Using Quantum ESPRESSO 7.5 with PBEsol, a series of runs for MgSiN2 (I-42d) was made to locate the biaxial strain in the (001) plane that gives a minimum direct gap of 3.606 eV to within 0.009 eV. At -3.6, -2.4, -1.2 and 0 %, and at no other setting, runs could be performed.

The first run, at −2.4 %, gives 3.671 eV. One value that is too high does not indicate how the setting should change, so −3.6 % is tried next and gives 3.756 eV. Next, −1.2 % is chosen as the available setting nearest to −1.5 %, where a straight line through the last two results meets the target. It gives 3.607 eV. Since this is within the tolerance, no further runs are needed, and the search is complete after three runs.

In the table that follows, each run mentioned above appears in the order in which it was performed.

| strain (%) | minimum direct gap (eV) |
|---|---|
| −2.4 | 3.671 |
| −3.6 | 3.756 |
| −1.2 | 3.607 |